Matching a wanted band gap among crystals of space group R-3 that contain oxygen

Can one of 9 crystals of space group R-3 that contain oxygen reach a band gap of 4.28 eV? A match within 0.07 eV counts. We test candidates one after another with MS2, run in GPAW. These calculations start from structures that were already relaxed with PBEsol.

We already know the mean atomic mass of all candidates. Here it is.

<table>
<tr><th>candidate</th><th>mean atomic mass (u)</th></tr>
<tr><td>CaSnB2O6</td><td>27.64</td></tr>
<tr><td>MgSnO3</td><td>38.20</td></tr>
<tr><td>SrSnO3</td><td>50.87</td></tr>
<tr><td>CdSnO3</td><td>55.82</td></tr>
<tr><td>AlCoO3</td><td>26.78</td></tr>
<tr><td>MgGeO3</td><td>28.99</td></tr>
<tr><td>AlGaB2O6</td><td>21.43</td></tr>
<tr><td>Al6WO12</td><td>28.30</td></tr>
<tr><td>Ga2O3</td><td>37.49</td></tr>
</table>

Earlier results give a useful hint, at least for crystals of space group R-3 that contain oxygen. The mean atomic masses and band gaps mostly move in opposite directions. So a candidate with a higher mean atomic mass likely has a smaller band gap. For CdSnO3, the first candidate, the band gap is 1.35 eV. To bring the value up, we need a lower mean atomic mass. CaSnB2O6 has 27.64 u and gives 4.41 eV. A straight line through the last two results puts the target at a mean atomic mass of about 28.84 u. Of the crystals left, MgGeO3 comes closest, at 28.99 u. It gives 4.30 eV. The result is within the tolerance of the target value. This crystal is the answer.